Crystals of space group P-3m1 and their minimum optical phonon frequencies: finding the one we needed

Among 11 crystals of space group P-3m1, we looked for a crystal whose minimum optical phonon frequency came to 48.8 cm⁻¹, to within 4.0 cm⁻¹, running PBEsol in GPAW for one candidate at a time.

Earlier calculations had already given us the bulk modulus of all the candidates. They are listed here.

```
candidate	bulk modulus (GPa)
Ca2MgTe3	44
Ba2SrSi6	59
Sr3SeO2	70
Ba2CaF6	67
ZrPb2O6	154
Ni2Ge3	130
Cs2NaBr3	14
CuAuSn2	93
Mg2CdBi2	42
LiIrS2	81
Y2O3	152
```

Among crystals of space group P-3m1, earlier results showed a higher bulk modulus mostly going with a higher minimum optical phonon frequency, and that guided which candidate we picked.

The first candidate was CuAuSn2, and its minimum optical phonon frequency came out as 83.9 cm⁻¹.

It was too high, so we went for a crystal with a lower bulk modulus. That was Ba2SrSi6, at 59 GPa, and it came out at 65.5 cm⁻¹.

That was too high, so the next crystal had a lower bulk modulus. It was Mg2CdBi2, with 42 GPa, and it gave 47.4 cm⁻¹.

That result met the target, and we were done after three runs.